The task is to find the biaxial strain in the (0001) plane that gives Si7Ge4SnC4 (P3m1) a density of 4.221 g/cm³. The result may differ from the target by 0.009 g/cm³. Each run uses PET-OMat-S in UPET. The only settings that can be computed are -1.6, -0.8, 0, +0.8 and +1.6 %.

The search starts at 0 %. The result is 4.147 g/cm³.

The last value was too low. It is known that stretching a crystal usually lowers its density. We therefore try -1.6 %. With this setting the result is 4.239 g/cm³.

The target lies between the results at -1.6 % and 0 %. The next run is therefore at -0.8 %, which lies between them. It gives 4.194 g/cm³.

Between -1.6 % and -0.8 % the result passes the target of 4.221 g/cm³. Neither of these neighbouring settings lands within the tolerance. There is no further setting between them. The closest is -1.6 %, giving 4.239 g/cm³. Linear interpolation places the target at about -1.28 %.